The question is which pressure brings the change in volume per atom of Cu2O (Pn-3m) to −5.4 %, within 0.3 %. Calculations with r2SCAN in GPAW answer it. Runs are possible only at 4, 8, 12 and 16 GPa.

The first run, at 16 GPa, gives −9.4 %. The first setting lay at the edge of the range. The resulting value was too low. The search could only continue in one direction. It continued with 12 GPa. The value there is −7.5 %. A straight line through the last two results points to roughly 7.6 GPa. The next run uses 8 GPa, the nearest setting. It yields −5.3 %. This matches the target within the tolerance. The search ends here.